The question: which of 10 crystals that contain aluminium has a Young's modulus of 68 GPa, within 8 GPa? We calculate the Young's modulus with MACE-MPA-0 in MACE 0.3.16, one candidate at a time. We start from known values. Earlier calculations give the following formation energies:

```
candidate     structure  formation energy (eV/atom)
HfAl2PbO6        P4/mmm                       -2.62
Al2In6SbAs7        Amm2                       -0.26
Al2Ga3InP6         P3m1                       -0.44
Al2Ga2Sb3P          R3m                       -0.19
AlIn2B3N6            Cm                       -0.48
Al4Co3Ni4          P3m1                       -0.33
Al2GaInSbAs3         Cm                       -0.30
Al2GaInO6            Pm                       -2.42
Cr2AlWN4           P3m1                       -0.55
LaAl2SbO6        P4/mmm                       -2.72
```

Earlier results give a guide for crystals that contain aluminium: when the formation energy is higher, the Young's modulus is mostly lower. Starting with Al2Ga3InP6, we get 103 GPa. The value is too high. Going to a higher formation energy, the next candidate is Al2Ga2Sb3P at -0.19 eV/atom, giving 69 GPa. Close enough to 68 GPa. This crystal is the one we were after.